Finding the strain along [0001] under uniaxial stress that gives Ba3AsPO8 (R3m) a target volume per atom

At which strain along [0001] under uniaxial stress does the volume per atom of Ba3AsPO8 (R3m) come to 15.564 Å³, within 0.020 Å³? Calculations with r2SCAN in VASP answer the question. For this question, the data set offers runs at 0, +1.5, +3 and +4.5 % and nowhere else.

The first run, at 0 %, gives 15.279 Å³.

The current value is too low, and stretching a crystal usually gives it more volume. The search therefore continues with +3 %, where it finds 15.494 Å³.

A straight line through the last two runs reaches the target at about +4.0 %. The nearest available setting is +4.5 %, which gives 15.614 Å³.

The search ends without a match. The target of 15.564 Å³ lies between the results for the neighbouring settings +3 % and +4.5 %, yet both miss the tolerance. Of the two, +4.5 % comes closest with 15.614 Å³. Linear interpolation puts the target at roughly +3.9 %.